Search over share of Ge replaced by C for Si5Ge6Sn (Cm). Goal: volume per atom 20.640 Å³ ± 0.600 Å³. Each run uses PET-OMat-S in UPET. The available settings are limited to 0, 16.7, 50, 83.3 and 100 %.

Run 1 at 83.3 % yields 12.877 Å³.

Since the value is too low and a single run gives no direction, the next run is at 50 %. Result: 16.391 Å³.

By a linear estimate the target lies at about 10 %. The next run is at the nearest available setting, 16.7 %: 20.749 Å³.

The run at 16.7 % meets the target of 20.640 Å³ with 20.749 Å³, after three runs.

All runs described above are listed below in the order performed.

| share replaced (%) | volume per atom (Å³) |
|---|---|
| 83.3 | 12.877 |
| 50 | 16.391 |
| 16.7 | 20.749 |